Finding the biaxial strain in the (0001) plane that gives SiO2 (P6_222) a chosen volume per atom

The question here is at which biaxial strain in the (0001) plane the volume per atom of SiO2 (P6_222) comes to 13.49 Å³, to within 0.03 Å³. Calculations with PBEsol in Quantum ESPRESSO 7.5 are used to find it. The settings open to us are limited to -3, -1.5, 0, +1.5 and +3 %, so only these can be considered.

Our starting point is 0 %. There the result is 13.83 Å³.

We know that stretching a crystal usually gives it more volume. With the current value too high, this points to -1.5 % as the next setting, and the run there gives 13.66 Å³.

A straight line through the last two runs reaches the target at about -3.0 %. The nearest setting available is -3 %, which gives 13.47 Å³.

Since this falls within the tolerance, the search ends after three runs.